Among 12 crystals of space group Pm, we look for a mean nearest-neighbour distance of 1.9659 Å, within 0.0300 Å. The mean nearest-neighbour distance of each candidate is calculated in turn, with WC in SIESTA 5.4.2.

To guide the search we use the mean atomic mass, already known for each candidate and listed below.

| candidate | mean atomic mass (u) |
|---|---|
| Zr2TiPb3O9 | 66.4 |
| MgZn3O4 | 35.6 |
| Ti3Si3N8 | 24.3 |
| Pd4SiGe3 | 84.0 |
| Mg2GeSn5O8 | 52.7 |
| Y6ZnSiN8 | 46.2 |
| In3Cu2Ag5 | 101.1 |
| Hf2TiSiO8 | 46.7 |
| Ge2TeS | 76.2 |
| Mg2Zn5CdO8 | 38.5 |
| TiCoNi2Si4 | 42.1 |
| Ta2NbPC2 | 85.0 |

We can use what is known about crystals of space group Pm. In earlier results, those with a higher mean atomic mass mostly had a larger mean nearest-neighbour distance, and we choose the next candidate accordingly.

The search starts at Ti3Si3N8, and the mean nearest-neighbour distance we obtain is 1.7882 Å. To bring the result up, we pick a crystal with a higher mean atomic mass, namely Mg2Zn5CdO8 at 38.5 u. The calculation gives 1.9792 Å. That is within the tolerance, so this crystal is the one we wanted.